Which of 9 films with (11-20) faces has an electron affinity of 3.7 eV, within 0.1 eV? To answer this, the electron affinity of one candidate after another is calculated with PBE in Quantum ESPRESSO 7.5.

Earlier calculations provide the band gap for every candidate. These values are collected in the following table.

| candidate | crystal structure | film | band gap (eV) |
|---|---|---|---|
| Al2InSb3(11-20) | P3m1 | 4.5 Å | 1.332 |
| AlGa2As3(11-20) | P3m1 | 6.1 Å | 0.352 |
| AlBN2(11-20) | R3m | 5.7 Å | 2.399 |
| GaAgSbCl(11-20) | R3m | 4.4 Å | 2.053 |
| AlB3N4(11-20) | P3m1 | 4.1 Å | 1.722 |
| La2LuYO6(11-20) | P3m1 | 5.7 Å | 2.505 |
| Al2In3Sb3As2(11-20) | R3m | 6.7 Å | 0.400 |
| Al2Ga3As3P2(11-20) | R3m | 4.0 Å | 1.837 |
| Si5Ge(11-20) | P3m1 | 3.9 Å, H-capped | 2.133 |

The search is guided by a trend seen in earlier results for films with (11-20) faces, where a larger band gap mostly comes with a smaller electron affinity.

The search starts with AlBN2(11-20). Its calculated electron affinity is 2.8 eV. Since the last result is too low, AlB3N4(11-20) is chosen next for its smaller band gap of 1.722 eV. The calculation gives 3.5 eV. A straight line through the last two results puts the target at a band gap of about 1.529 eV. Of the candidates left, Al2InSb3(11-20) (1.332 eV) comes nearest, and it gave 3.7 eV. With a result of 3.7 eV, Al2InSb3(11-20) meets the target of 3.7 eV. The search took three runs.